### On the share of Si replaced by Ge required for a given volume per atom of Si2Sn (Cm)

Which share of Si replaced by Ge brings the volume per atom of Si2Sn (Cm) to 25.95 Å³, within 0.10 Å³? Calculations with PET-MAD-S 1.6 in UPET can answer this. Please keep in mind that only 0, 12.5, 62.5, 75 and 100 % can be computed. Intermediate settings are not accessible.

At 100 %, the calculation gives 27.05 Å³.

With the first run at the end of the available range giving a value that is too high, all remaining settings lie on one side of it. Of these, 62.5 % is tried next and gives 25.99 Å³. With the result inside the tolerance, the search stops at this point.